**Search over pressure for the volume per atom of RuPbP2 (R3m)**

Task: find the pressure at which the volume per atom of RuPbP2 (R3m) reaches 20.13 Å³, within 0.09 Å³. Calculations with PBEsol in GPAW. Runs are available only at 0, 2, 4, 6 and 8 GPa.

At 0 GPa: 21.98 Å³. Value so far is too high. Since pressure lowers the volume per atom, the next setting is 4 GPa, which gives 21.01 Å³. Estimate by straight line: 7.6 GPa. Next run at 8 GPa: 20.14 Å³. At 8 GPa: 20.14 Å³. Meets 20.13 Å³. Search closed after three runs.